We search 12 crystals of space group P4/mmm for one with a longitudinal speed of sound of 6.4 km/s, give or take 0.2 km/s, running PBE in GPAW for one candidate at a time. The table lists the volume per atom of every candidate, taken from earlier calculations.

| candidate | volume per atom (Å³) |
|---|---|
| TaCo2Ag | 13.7 |
| TaNbB2 | 12.2 |
| Na2TaNbO6 | 12.6 |
| Mg4SiSn | 23.7 |
| Al2CoRu | 12.7 |
| BaSrCl4 | 31.3 |
| TaCo2Rh | 13.0 |
| Sc2PBr3 | 25.6 |
| NaAgCl2 | 22.4 |
| TaWC2 | 10.8 |
| NiCu | 11.4 |
| ZrVC2 | 11.1 |

For crystals of space group P4/mmm, earlier results link a larger volume per atom to a lower longitudinal speed of sound in most cases. That guides which candidate comes next.

1. We begin the search at NaAgCl2, which yields 3.6 km/s.
2. Since the value is too low, we try TaWC2, which has a smaller volume per atom (10.8 Å³). Result: 6.4 km/s.

That settles it. This crystal is the one sought, found after two runs.